**Finding the biaxial strain in its plane that gives NbSeI2 (single layer) a chosen mean nearest-neighbour distance**

For NbSeI2 (single layer), the mean nearest-neighbour distance should reach 2.5592 Å, within 0.0004 Å. The task is to find the biaxial strain in its plane at which this happens. Each run is a PBEsol calculation in GPAW 26.7.0. We were limited to runs at -2.4, -1.2, 0, +1.2 and +2.4 %.

The search begins at +2.4 %. Here the result is 2.5612 Å. So far the result is too high. Since stretching a crystal usually moves its atoms apart, the next setting should be +1.2 %. The run with +1.2 % gives 2.5594 Å. The result matches 2.5592 Å within the tolerance. So the search stops after two runs.